**Locating a wanted mean nearest-neighbour distance among crystals that contain titanium**

Calculations with SevenNet-l3i5 in SevenNet 0.13.0 are used to search 13 crystals that contain titanium for one whose mean nearest-neighbour distance comes to 1.9176 Å, allowing a deviation of 0.0300 Å, with one candidate calculated at a time. For all candidates the mean atomic mass is known in advance, as the following table shows.

| candidate | structure | mean atomic mass (u) |
|---|---|---|
| Sr2TiNbO6 | P4/mmm | 41.2 |
| BaSrTi2O6 | Pmm2 | 41.7 |
| Ti2CuRu | P4/mmm | 65.1 |
| TiAlO3 | R3c | 24.6 |
| Ti2NbVO8 | Cmm2 | 30.6 |
| Zr3TiO8 | Pmm2 | 37.5 |
| HfTiSi2Ge2 | C2 | 71.3 |
| SrTi2PbO6 | Amm2 | 48.7 |
| SrTi2SnO6 | P4/mmm | 39.8 |
| TiNbAl4 | Amm2 | 41.5 |
| NaScTi2O6 | I-42m | 26.0 |
| LaTiO3 | Pnma | 47.0 |
| SrHfTi2O6 | P4/mmm | 45.8 |

Among crystals that contain titanium, a higher mean atomic mass has mostly gone together with a larger mean nearest-neighbour distance in earlier results, which provides a guide for the search. The search begins with SrTi2SnO6, whose mean nearest-neighbour distance comes out as 2.1362 Å. The result is too high, so a candidate with a lower mean atomic mass is needed, and NaScTi2O6, at 26.0 u, gives 2.0352 Å. Since this is too high, a crystal with a lower mean atomic mass is taken next: TiAlO3, with a mean atomic mass of 24.6 u, which gives 1.9148 Å. The search therefore ends with this crystal, which matches the target of 1.9176 Å after three runs.